This section concerns the thickness of a film with (10-10) faces needed for the band gap of CdS (wurtzite) to reach 1.455 eV, within a tolerance of 0.040 eV. I ran revPBE calculations in GPAW at successive settings. The crystal structures were relaxed beforehand with PBE. Calculations can be carried out only at the following settings: 3.6, 7.3, 10.9 and 14.6 Å.

The initial calculation at 10.9 Å resulted in 1.558 eV. With the result above the target and no direction yet known, I tried 7.3 Å next, which gave 1.732 eV. The last step moved the wrong way, so I next tried 14.6 Å, on the other side, which gave 1.461 eV. The result agrees with the target within the tolerance, and the search was complete after three runs.